### Finding the pressure that gives Rb2Sn2H5Br (P4/mmm) a wanted volume per atom

Here we search for the pressure that gives Rb2Sn2H5Br (P4/mmm) a volume per atom of 19.844 Å³, within 0.200 Å³, using PBE in GPAW 26.7.0. The choice is limited to 0, 1, 2, 3 and 4 GPa, the only settings at which runs can be made.

The first run, at 0 GPa, gives 22.580 Å³. So far the result is too high. We know that pressure lowers the volume per atom, so we move to 1 GPa and get 21.323 Å³. Draw a straight line through the last two results: it hits the target near 2.2 GPa. The nearest setting we can use is 2 GPa, and it gives 20.485 Å³. A straight line through the last two runs reaches the target at about 2.8 GPa. The nearest available setting is 3 GPa, which gives 19.810 Å³. That is close enough to the target of 19.844 Å³, and we are done after four runs.

The following table summarises each run in the order of calculation.

| pressure (GPa) | volume per atom (Å³) |
|---|---|
| 0 | 22.580 |
| 1 | 21.323 |
| 2 | 20.485 |
| 3 | 19.810 |